Finding the biaxial strain in the (100) plane that gives NiPd2PtSi2 (P-4m2) a chosen density of states near the Fermi level

I looked for the biaxial strain in the (100) plane at which the density of states near the Fermi level of NiPd2PtSi2 (P-4m2) reaches 0.530 states/eV per atom, within 0.003 states/eV per atom, by calculating it with PBEsol in Quantum ESPRESSO 7.5. Only -1.5, -0.75, 0, +0.75 and +1.5 % can be used as settings.

Starting at 0 %, I obtain 0.501 states/eV per atom. This is below the target, and a single run does not show which way to go, so I made a second run at -0.75 %. It gives 0.477 states/eV per atom.

Drawing a straight line through the two most recent results puts the target at roughly +0.91 %. The nearest setting I can use is +0.75 %. It gives 0.525 states/eV per atom. That moved the result toward the target without reaching it, so the next run was further along, at +1.5 %. It yields 0.538 states/eV per atom. The neighbouring settings +0.75 % and +1.5 % give results on either side of the target of 0.530 states/eV per atom, and no setting between them is available. Neither result lies within the tolerance. The closest is +0.75 %, with 0.525 states/eV per atom, and a straight line through both results meets the target near +1.04 %.